The aim is to find the strain along [1-100] under uniaxial stress at which the band gap of MnNiO3 (R-3) reaches 1.32 eV, within 0.01 eV. This is determined from r2SCAN calculations in VASP. All structures had previously been relaxed with PBE. The available settings are limited to 0, +1.5, +3 and +4.5 %.

A first run at 0 % yields 1.38 eV.

The first run used the setting at one end of the range. Its value was too high. Only settings on one side are left, so +1.5 % is next. It gives 1.32 eV. The result lies close enough to the target of 1.32 eV, so no further run is needed.